The question addressed is which of 13 point defects in crystals that contain aluminium reaches a substitution energy of 1.4 eV, within 0.1 eV. The substitution energy is obtained candidate by candidate from PBE calculations in CP2K. The candidates and their change in volume per atom, as known from earlier calculations, are given in the table below.

```
candidate   crystal structure                                                                 defect  change in volume (%)
BaAlGe                  P-6m2  Ga-doped, +2.25% biaxial strain in the (0001) plane, cell of 24 atoms                -0.174
Al3InC3                 P-6m2                                             Pb-doped, cell of 28 atoms                 0.694
ScAl2P3                 P-6m2                                              C-doped, cell of 24 atoms                -3.605
Al2GaInSb4                 Pm                                             Hg-doped, cell of 32 atoms                 0.762
Al5GaAs3P3                 Cm                                             Sb-doped, cell of 24 atoms                 2.021
Al2PN                    P3m1                                             Zn-doped, cell of 36 atoms                 0.054
Li2AlInS4                 I-4                                             Ga-doped, cell of 32 atoms                -1.660
Al4SbAs3                 Pmm2                                             Se-doped, cell of 32 atoms                -1.455
Al10WMo                  P312                                             Sn-doped, cell of 36 atoms                 1.607
Al2SbP                    R3m                                             Ge-doped, cell of 28 atoms                -1.894
Al5GaAs6                 Pmm2                                             Sn-doped, cell of 24 atoms                 2.444
Al3Pt2                  P-3m1                                             Pd-doped, cell of 30 atoms                 0.010
Al2Ga2SiO8               C2/m                                             Ge-doped, cell of 26 atoms                 1.613
```

The choice of candidates is guided by earlier results for point defects in crystals that contain aluminium, in which a larger change in volume per atom mostly accompanies a higher substitution energy.

The first candidate is Zn-doped Al2PN, with a calculated substitution energy of 0.9 eV.

Since the result is too low, the search moves to a larger change in volume per atom. The candidate Pb-doped Al3InC3, whose change in volume per atom is 0.694 %, gives 0.8 eV.

Against the expected tendency, Pb-doped Al3InC3 gives a value further from the target. This shows that the change in volume per atom alone does not determine the outcome, and the search proceeds. Since the result is too low, the search moves to a larger change in volume per atom. The candidate Ge-doped Al2Ga2SiO8, whose change in volume per atom is 1.613 %, gives 2.8 eV.

A linear estimate from the two latest results gives a change in volume per atom of approximately 0.970 %. Of the candidates not yet calculated, Hg-doped Al2GaInSb4 lies nearest at 0.762 %, and it yields 0.9 eV.

Drawing a straight line through the two most recent results, one expects the target at a change in volume per atom of roughly 0.986 %. Among those left, Sn-doped Al10WMo (1.607 %) is nearest, and its result is 1.4 eV.

It is thus the crystal that was sought, and the search ends here.